The aim is to find the pressure at which the volume per atom of CaRh2 (cubic Laves) reaches 16.54 Å³, within 0.05 Å³. This is determined by calculations with PBEsol in VASP. Calculations are available only at 0, 2.5, 5, 7.5 and 10 GPa.

Starting at 0 GPa gave 17.20 Å³. As the result is too high and pressure lowers the volume per atom, the search was moved accordingly. With 2.5 GPa, 16.91 Å³ was obtained. A linear estimate from the last two results places the target near 5.7 GPa. The closest available setting is 5 GPa, which gave 16.64 Å³. The change was in the right direction but insufficient, and 7.5 GPa was therefore tried next, yielding 16.40 Å³. Between 5 GPa and 7.5 GPa, two adjacent settings, the target of 16.54 Å³ is crossed, but neither result is close enough to it. The nearest value is 16.64 Å³, for 5 GPa. By linear interpolation, the target would be reached at about 6.0 GPa.